GaAlN2 (P3m1): the biaxial strain in the (0001) plane that gives a volume per atom of 10.93 Å³ within 0.03 Å³ is sought. Each run uses MACE-MPA-0+D3(BJ) in MACE 0.3.16. The grid of settings is fixed at 0, +1.2, +2.4 and +3.6 %, so every run has to use one of these.

Starting at +3.6 %: 11.57 Å³. Current result: too high. Because stretching a crystal usually gives it more volume, +1.2 % is the setting to try next. The run gives 11.13 Å³.

Drawing a line through the last two results gives about +0.1 %. At 0 % the result is 10.92 Å³. Close enough to the target of 10.93 Å³. Search finished.